To determine the strain along [11-20] under uniaxial stress that gives Si2GeSn (P3m1) a mean nearest-neighbour distance of 2.4651 Å (within 0.0003 Å), I performed calculations with PET-OMat-S in UPET. The available data are limited to the settings -3, -1.5, 0, +1.5 and +3 %.

At 0 %, the starting point, the result is 2.4642 Å. It is known that stretching a crystal usually moves its atoms apart. With the current value too low, this points me towards +1.5 %, where the result is 2.4652 Å. That is close enough to 2.4651 Å, and the search is complete. Interpolation between the calculated points places exactly 2.4651 Å at approximately +1.35 %.